## Strain normal to the plane of OsSi (P2_13) as a function of biaxial strain in the (111) plane

The question is what biaxial strain in the (111) plane brings the strain normal to the plane of OsSi (P2_13) to 1.3 %, give or take 0.1 %. It is settled by PBEsol calculations in VASP. The choice is restricted to -2, -1, +1 and +2 %.

First run at +1 %: the result is -0.6 %.

The value so far is too low. Since a crystal that is stretched in a plane usually gets thinner across it, the next setting is -1 %, on the side this points to. It gives 0.6 %.

A straight line through the last two runs reaches the target at about -2.2 %. The nearest available setting, -2 %, gives 1.3 %.

That meets the target of 1.3 % within the tolerance, so no further runs are needed.